Target: a band gap of 4.618 eV for ScAlO3 (R3c), within 0.008 eV. Setting varied: strain along [11-20] under uniaxial stress. Method: PBE in VASP 6.6.1. Only the settings 0, +1.2, +2.4 and +3.6 % can be used here, so any value in between has to be judged from these runs.

We start at 0 %. This gives 4.672 eV. Starting from an extreme setting, the first result was too high. Settings on that side are exhausted by definition, so we move inward to +1.2 %. The result there is 4.615 eV. This is acceptably close to the target of 4.618 eV, so the search is complete. An interpolation between the runs places an exact 4.618 eV at about +1.14 %.